### The pressure that gives Te (P3_121) a chosen density

For Te (P3_121), the density depends on pressure. The aim is a value of 7.106 g/cm³, within 0.040 g/cm³. The calculations are done with PBE+D3(BJ) in the unnamed code. The settings at which a calculation may be performed are restricted to 0, 1.5, 3, 4.5 and 6 GPa.

The search begins at 0 GPa. There the value is 6.594 g/cm³. So far the result was too low. It is known that pressure raises the density. That pointed to 1.5 GPa as the next setting. The run gave 6.860 g/cm³.

A straight line through the last two runs reaches the target at about 2.9 GPa. The nearest available setting is 3 GPa. It gives 7.082 g/cm³. This is within the tolerance. The search ends here.